### Matching a desired product of resistivity and mean free path across crystals of space group R3m

Among 17 crystals of space group R3m, we searched for one with a product of resistivity and mean free path of 15.921 ×10⁻¹⁶ Ω m², within 0.300 ×10⁻¹⁶ Ω m², calculating one candidate at a time with the unnamed code at the PBEsol level. From earlier calculations, the volume per atom is available for all candidates. These values are listed below.

```
candidate  volume per atom (Å³)
NbVCN                       9.8
ZrTaCN                     11.4
Ti2InN                     14.0
HfTaCN                     11.2
TaMoCN                     10.6
NbSiC2                     12.1
TiTaCN                     10.2
InBSbN                     17.1
NbVPC                      12.3
GaMo2C                     12.9
Hf2PC                      18.9
TiVCN                       9.1
VWN                        11.1
TaNbMoC2                   12.2
TaGeC2                     13.1
VWCN                        9.6
ZrTiCN                     11.0
```

In earlier results for crystals of space group R3m, crystals with a larger volume per atom mostly had a larger product of resistivity and mean free path as well, which guides the selection here.

We began with NbVCN, whose product of resistivity and mean free path comes out as 9.273 ×10⁻¹⁶ Ω m².

Since the result falls short of the target, we moved to a larger volume per atom and calculated ZrTaCN (11.4 Å³), obtaining 9.206 ×10⁻¹⁶ Ω m².

For ZrTaCN, the result moved away from the target rather than toward it, indicating that more than the volume per atom is at play. Being too low, this led us to a candidate with a larger volume per atom, namely TaGeC2 (13.1 Å³), for which the calculation gives 15.812 ×10⁻¹⁶ Ω m².

With this result, the search has found the crystal it was looking for, after three runs.